The search covers 10 crystals that contain aluminium, with the aim of finding a density of 4.1 g/cm³ (tolerance 0.2 g/cm³). Candidates were calculated one after another with PET-OMat-S in UPET. The candidates and their known values of mean atomic mass are given in the table below.

```
candidate,mean atomic mass (u)
Al4In (I4/mmm),44.55
Al5Mo (R-3c),38.48
La2Al3Fe (R-3m),69.10
Al3CoIr4 (P3m1),113.59
Al3Ga2InP6 (P3m1),43.42
InAlSb2 (P4/mmm),96.33
Al4AsN3 (P-43m),28.11
Hf2MnAl2Mo (Amm2),93.64
SrAl2Ga2 (I4/mmm),56.21
AlGaIn2Sb2As2 (Pm),89.96
```

The choice of candidates relied on earlier results for crystals that contain aluminium, in which the density is mostly higher where the mean atomic mass is higher.

The first candidate is Al3Ga2InP6, with a density of 3.3 g/cm³. The value lies below the target. SrAl2Ga2, whose mean atomic mass is higher at 56.21 u, was calculated next and gives 4.4 g/cm³. The linear estimate from the last two results is a mean atomic mass of about 52.72 u. The closest remaining candidate is Al4In, with 44.55 u, and it yields 3.9 g/cm³. The result matches the target of 4.1 g/cm³ within the tolerance, so this is the crystal sought.